Aim: a crystal among 9 crystals of the Cu3Au type with a maximum atomic spin moment of 0.879 μB, within 0.080 μB. Method: SCAN in VASP 6.6.1, one candidate at a time.

Before starting, I collect the known density of states near the Fermi level of each candidate from earlier calculations in a table.

\begin{tabular}{lr}
\hline
candidate & DOS within 0.2 eV of the Fermi level (states/eV per atom) \\
\hline
MnNi3 & 0.45 \\
Ni3Pt & 1.18 \\
FeNi3 & 0.57 \\
FeCo3 & 0.58 \\
Mn3Ge & 0.85 \\
FePt3 & 0.81 \\
VPt3 & 0.81 \\
Fe3Ge & 0.43 \\
VPd3 & 1.16 \\
\hline
\end{tabular}

I guide the choice by a trend seen in earlier results for crystals of the Cu3Au type: those with a higher density of states near the Fermi level mostly have a smaller maximum atomic spin moment.

Run 1: VPt3, with a maximum atomic spin moment of 1.653 μB. The value is above the target. I move to VPd3, whose density of states near the Fermi level is higher (1.16 states/eV per atom), and obtain 1.618 μB. The last value is too high. I continue with Ni3Pt, whose density of states near the Fermi level of 1.18 states/eV per atom is higher, and get 0.866 μB. This is the crystal sought. The search is complete.